This memo reports a search among 9 crystals of space group P-6m2 for one with a maximum zone-centre phonon frequency without LO shift of 360.3 cm⁻¹, to within 20.0 cm⁻¹. Candidates are calculated one after another with SevenNet-l3i5 using SevenNet 0.13.0.

For each candidate, the volume per atom is already known from earlier calculations:

| candidate | volume per atom (Å³) |
|---|---|
| Cu3SeS2 | 18.09 |
| MgCuO2 | 11.22 |
| Zr3Ta2C5 | 12.93 |
| NaAl2CuO4 | 10.81 |
| Sr2NiCuSb2 | 25.84 |
| Nb3CN2 | 11.36 |
| Sc2InAs2P | 26.39 |
| HfVN2 | 10.29 |
| Eu2Sc2As2C | 23.83 |

Among crystals of space group P-6m2, a larger volume per atom has mostly gone with a lower maximum zone-centre phonon frequency without LO shift in earlier results, and the search uses this as a guide.

Run 1: MgCuO2, with 488.8 cm⁻¹. Too high. Moving to a larger volume per atom, the next candidate is Zr3Ta2C5 (12.93 Å³), which gives 709.2 cm⁻¹. Against expectation, Zr3Ta2C5 lands further from the target. Volume per atom alone does not decide the outcome, and the search goes on. Next, Eu2Sc2As2C, picked for its larger volume per atom of 23.83 Å³ because the last value was too high. It returns 479.4 cm⁻¹. Next, Sc2InAs2P, picked for its larger volume per atom of 26.39 Å³ because the last value was too high. It returns 369.7 cm⁻¹. This is the crystal the search was looking for, so it ends here.